Which of these 9 crystals of space group R3m that contain carbon has a formation energy of −0.360 eV/atom, give or take 0.030 eV/atom? We work through them one by one with PBE runs in CP2K 2026.2. The table below gives the volume per atom of each candidate, taken from earlier calculations.

```
candidate  volume per atom (Å³)
HfNb3WC5                   11.2
TiWGeC                     13.7
HfTi3CN3                   10.3
TiNb3WC5                   10.8
VWCS                       12.4
HfCrCN                     10.7
Ta3VMoC5                   10.6
ZrNb3WC5                   11.3
HfNb4C2N3                  11.3
```

For crystals of space group R3m that contain carbon, past results show volume per atom and formation energy mostly rising together: a larger volume per atom, a higher formation energy. That steers the search.

First candidate: HfNb3WC5, with a formation energy of −0.567 eV/atom.

Too low, so we chose ZrNb3WC5, with a larger volume per atom of 11.3 Å³. It gives −0.534 eV/atom.

That falls short. Trying a larger volume per atom with VWCS (12.4 Å³) gives −0.377 eV/atom.

That matches −0.360 eV/atom within the tolerance, so this is our crystal.